We want to find the biaxial strain in the (0001) plane at which Zr2Rh3Mo (R-3m) has a density of states near the Fermi level of 0.82 states/eV per atom, give or take 0.01 states/eV per atom. The runs use PBEsol in VASP 6.6.1. Structure relaxation was done in an earlier step, using PBE. The set of settings that can be run is fixed to -3, -1.5, 0, +1.5 and +3 %.

Running at 0 % first, we obtain 0.91 states/eV per atom. This is too high. To find out which way the value moves, we make a second run at -3 % and get 0.82 states/eV per atom. Since the value is within the tolerance, the workflow stops at this point.